Biaxial strain in the (110) plane and the strain normal to the plane of Sr2SnO4 (I4/mmm)

Calculations with rigid-ion Morse in LAMMPS 22 Jul 2025 are used to identify the biaxial strain in the (110) plane that brings the strain normal to the plane of Sr2SnO4 (I4/mmm) to 0.50 %, within 0.10 %. Only the settings -1.6, -0.8, +0.8 and +1.6 % are accessible to calculation.

The starting point is +0.8 %, which gives −0.54 %.

The result so far is too low. The relation that a crystal that is stretched in a plane usually gets thinner across it determines the side on which the search continues, and the calculation at −0.8 % yields 0.56 %. The target is thereby reached within the tolerance, and the search closes after two runs.